Mean nearest-neighbour distance of AlGa5N6 (R3) as a function of strain along [0001] under uniaxial stress

Runs in MACE with MACE-MPA-0 are used to find the strain along [0001] under uniaxial stress at which the mean nearest-neighbour distance of AlGa5N6 (R3) comes to 1.931 Å, to within 0.001 Å. No setting other than -1.6, -0.8, 0, +0.8 and +1.6 % can be run.

At 0 %, the first calculation gives 1.939 Å.

So far the result is too high. It is known that stretching a crystal usually moves its atoms apart. The search therefore moves to -1.6 %, which gives 1.932 Å.

This lies close enough to the target of 1.931 Å, and the search stops after two runs.